The task: find the biaxial strain in the (111) plane at which GaP (zinc blende) has a minimum direct gap of 1.43 eV, give or take 0.02 eV. Each trial is an LDA calculation run in GPAW. Keep in mind that results can be obtained for -0.8, 0, +0.8 and +1.6 % only, so those are the settings we can check.

As a starting point we take 0 %, which gives 1.76 eV. We are above the target and need a second point to find the direction. At +1.6 %, the result is 1.42 eV.

This meets the target of 1.43 eV within the tolerance, which took two runs in all. To hit 1.43 eV exactly, interpolation between the runs suggests a setting of about +1.553 %.